At which biaxial strain in the (001) plane does the volume per atom of ThLaW2B8 (Amm2) attain 11.29 Å³, within a tolerance of 0.02 Å³? This question is addressed by SevenNet-0 calculations in SevenNet 0.13.0. Runs could be performed exclusively at -1.5, -0.75, 0, +0.75 and +1.5 %, and no intermediate settings were considered.

At 0 %, the first result is 11.48 Å³. The value obtained so far is too high. Since stretching a crystal usually gives it more volume, the next run used −0.75 %, which gave 11.38 Å³. A straight line through the last two runs reaches the target at approximately −1.43 %. The nearest available setting, −1.5 %, gives 11.29 Å³. This value lies within the tolerance, and the search therefore ends after three runs.